**Which biaxial strain in the (010) plane gives Cs2Na2Sb2O5 (Cm) the wanted density**

The question was at which biaxial strain in the (010) plane the density of Cs2Na2Sb2O5 (Cm) reached 3.80 g/cm³, within 0.01 g/cm³. We answered it with MACE-MPA-0 calculations in MACE. The answer had to come from runs at -1, 0, +1 and +2 %. Those were the only settings allowed.

At 0 %, the first run gave 3.73 g/cm³. We had a value that was too low. The physics was clear: stretching a crystal usually lowers its density. So -1 % came next. Its result was 3.80 g/cm³. That fell within the tolerance. No further run was needed.